Among 11 crystals of space group P-6m2, the one sought has a maximum zone-centre phonon frequency without LO shift of 479.2 cm⁻¹, allowing 10.0 cm⁻¹. Its maximum zone-centre phonon frequency without LO shift is obtained candidate by candidate with LDA in SIESTA.

The table lists the volume per atom for each candidate, known from earlier calculations.

```
candidate,volume per atom (Å³)
TaWS4,17.6
Na6BiSb,28.1
TaAsI,22.0
MoTeSe,21.9
HfNb3,18.3
PtRu3,13.6
WMoS4,16.9
TaAsBr,19.9
TaAsCl,18.7
CrMoS4,15.9
AlBPN,13.9
```

Within crystals of space group P-6m2, earlier results link a larger volume per atom to a lower maximum zone-centre phonon frequency without LO shift in most cases, which guides the choice of candidates. A first calculation, for TaAsBr, yields 228.8 cm⁻¹. Since the result falls short of the target, CrMoS4 follows, its volume per atom being smaller at 15.9 Å³. The result is 506.6 cm⁻¹. The last two points, taken on a straight line, suggest a volume per atom of about 16.3 Å³. The best remaining match is WMoS4, with 16.9 Å³, and its result is 474.2 cm⁻¹. Here the crystal that was looked for is found, and no further candidates are needed.